The task is to find a crystal among 9 crystals of space group Imm2 whose longitudinal speed of sound is 5.23 km/s. A deviation of 0.10 km/s is allowed. We calculate one candidate after another with SevenNet-l3i5 in SevenNet 0.13.0. We start from known values. The table shows the volume per atom of each candidate, taken from earlier calculations.

```
candidate	volume per atom (Å³)
TiTaVC3	10.22
MgZn2Cd2Te5	33.20
TiNbO4	18.56
Zn3Cu2O5	12.18
ZrSi2Ge2C	18.82
In8Sb6AsP	34.41
CdHg4Se5	30.72
CdHg4Te5	36.84
CdHg4S5	26.96
```

For crystals of space group Imm2, earlier results link two properties. A larger volume per atom mostly comes with a lower longitudinal speed of sound. We pick candidates with this in mind.

The first calculation is for MgZn2Cd2Te5. It gives 3.35 km/s.

The last result is too low. We therefore try ZrSi2Ge2C, whose volume per atom of 18.82 Å³ is smaller. This gives 4.42 km/s.

This is too low. So we pick a crystal with a smaller volume per atom: Zn3Cu2O5, with 12.18 Å³. It gives 5.25 km/s.

The result is close enough to the target. This crystal is the answer.